# Screening films with (100) faces for a target electron affinity

Question: which of 12 films with (100) faces has an electron affinity of 2.5 eV, within 0.1 eV? The electron affinity is calculated for one candidate at a time with PBE in Quantum ESPRESSO 7.5.

Candidates and their band gap from prior calculations:

| candidate | crystal structure | film | band gap (eV) |
|---|---|---|---|
| Al2Ga3Sb5(100) | I-4m2 | 8.8 Å | 0.6 |
| LiSiNO(100) | Pca2_1 | 10.5 Å | 3.6 |
| Ba4In2Te2S5(100) | P4/mbm | 4.2 Å | 1.6 |
| Pb3SeS2(100) | Imm2 | 4.3 Å | 1.7 |
| MgSiN2(100) | Pna2_1 | 5.3 Å | 2.3 |
| TaSi2BiO8(100) | I-4m2 | 10.3 Å | 2.4 |
| SnPb4SeS4(100) | I4mm | 6.4 Å | 0.5 |
| GaIn2As2P(100) | I-4m2 | 4.2 Å | 1.3 |
| Sr2MgB2O6(100) | C2/m | 8.0 Å | 3.2 |
| CdSiO3(100) | C2/m | 20.2 Å | 2.1 |
| SrTiO3(100) | I4/mcm | 11.1 Å | 2.5 |
| Al2GaAs2P(100) | I-4m2 | 6.0 Å | 0.3 |

The choice of candidate relies on earlier results for films with (100) faces, in which a larger band gap mostly came with a smaller electron affinity.

1. The first candidate, Pb3SeS2(100), gives 3.2 eV.
2. A larger band gap should lower the result. Candidate TaSi2BiO8(100) (2.4 eV) gives 4.2 eV.
3. The value for TaSi2BiO8(100) went the wrong way. The band gap is evidently not the only factor. A larger band gap should lower the result. Candidate LiSiNO(100) (3.6 eV) gives 2.4 eV.

The target was 2.5 eV, and this crystal meets it. Search stopped after three runs.